Search over pressure for a chosen band gap of YCd4SbO4 (P4/mmm)

The aim is to find the pressure that brings the band gap of YCd4SbO4 (P4/mmm) to 0.496 eV, with a tolerance of 0.020 eV. Runs were done with r2SCAN in VASP 6.6.1. The crystal structures had been relaxed beforehand with PBE, a different method from the one used here. Runs can only be performed at the following settings: 0, 2.5, 5 and 7.5 GPa.

The first run, at 0 GPa, gives 0.183 eV.

5 GPa was taken next, giving 0.489 eV. This follows because the first run, made at an extreme setting, was too low, so only settings on one side were left.

This falls within the tolerance, so the search is complete after two runs.